At which pressure does AuCl3 (P2_1/c) attain a density of 5.086 g/cm³, to within 0.030 g/cm³? This was determined from PET-MAD-S 1.6+D3(BJ) calculations performed with UPET 0.3.1. Calculations are available only at the following settings: 0, 0.5, 1, 1.5 and 2 GPa.

The first run, at 0 GPa, gives 4.927 g/cm³. It is known that pressure raises the density. As the value so far was too low, the search moved to 0.5 GPa, where the result was 5.089 g/cm³. This agrees with the target of 5.086 g/cm³ within the tolerance, and the search ends after two runs.